Here the task is to find which share of Cl replaced by S gives YCl (sheet) a distance to the site's neighbours of 2.5897 Å, within 0.0004 Å, and PBEsol calculations in VASP 6.6.1 do the work. Now, runs can be done at 0, 5.56, 12.5 and 25 %, but not at any other setting.

Our opening run at 25 % yields 2.5812 Å. An extreme setting was tried first, and its value is too low. The search therefore moves to the remaining side, starting with 5.56 %, which yields 2.5905 Å. With the target bracketed by 5.56 % and 25 %, 12.5 % is the natural next setting. It gives 2.5894 Å. So we have hit the target of 2.5897 Å within the tolerance, and it took three runs in total.

If you want the whole sequence at a glance, every run so far is in the table below, in the order it was made.

| share replaced (%) | mean distance to neighbours (Å) |
|---|---|
| 25 | 2.5812 |
| 5.56 | 2.5905 |
| 12.5 | 2.5894 |